Searching crystals that contain phosphorus for a crystal with the effective electron mass I need

The search covers 10 crystals that contain phosphorus, looking for an effective electron mass of 0.087 mₑ within 0.010 mₑ, and each candidate is calculated individually with PBEsol in the unnamed code.

Earlier calculations already give the minimum direct gap for every candidate, as listed here:

<table>
<tr><th>candidate</th><th>structure</th><th>minimum direct gap (eV)</th></tr>
<tr><td>Ga4InP5</td><td>R3m</td><td>1.10</td></tr>
<tr><td>Cd2SiSnP4</td><td>I-4</td><td>1.15</td></tr>
<tr><td>KInP2S7</td><td>C2</td><td>2.06</td></tr>
<tr><td>AlInAsP</td><td>P3m1</td><td>0.79</td></tr>
<tr><td>Zn2GaPN4</td><td>I-4</td><td>2.92</td></tr>
<tr><td>Al4AsP3</td><td>R3m</td><td>2.13</td></tr>
<tr><td>Ga6SbAsP4</td><td>C222</td><td>0.73</td></tr>
<tr><td>B4AsP3</td><td>R3m</td><td>2.66</td></tr>
<tr><td>GaIn5P6</td><td>P3m1</td><td>0.44</td></tr>
<tr><td>InPO4</td><td>I4_1/amd</td><td>3.11</td></tr>
</table>

In earlier results for crystals that contain phosphorus, those with a larger minimum direct gap have mostly had a larger effective electron mass as well, and this guides the choice here. The search begins with GaIn5P6, for which the effective electron mass is 0.074 mₑ. The value falls short, so the next choice is Ga6SbAsP4, whose minimum direct gap of 0.73 eV is larger. Its result is 0.090 mₑ. That matches the target of 0.087 mₑ, and the search ends after two runs.